At which strain along [001] under uniaxial stress does the volume per atom of ZrHfPb2O6 (Pmm2) equal 14.88 Å³, within 0.01 Å³? Calculations with CHGNet 0.3.0 in the chgnet package settle it. The search is limited to -1.6, -0.8, 0, +0.8 and +1.6 %. Runs cannot be made at any other setting.

The opening run uses 0 %. It yields 14.93 Å³.
The value so far is too high. It is known that stretching a crystal usually gives it more volume. The next setting is therefore -1.6 %. It gives 14.83 Å³.
A straight line through the last two runs reaches the target at about -0.80 %. The nearest available setting is -0.8 %. It gives 14.88 Å³.
The target is met. The search ends here, after three runs.